At which pressure does the band gap of Al4GaInN6 (P3m1) reach 3.423 eV, within 0.007 eV? I answer this with PBE0@PBE calculations in GPAW 26.7.0. The crystal structures used here had been relaxed beforehand with PBEsol. Calculations can be run at 0, 2.5, 5, 7.5 and 10 GPa, but not at values in between or beyond these.

At 2.5 GPa, the first calculation yields 3.323 eV. Since the result is too low and one point does not show the direction, I add a run at 7.5 GPa. It yields 3.395 eV. A straight line through the last two runs reaches the target at about 9.4 GPa. The nearest available setting is 10 GPa, which gives 3.424 eV. The value is within the tolerance, which completes the search in three runs.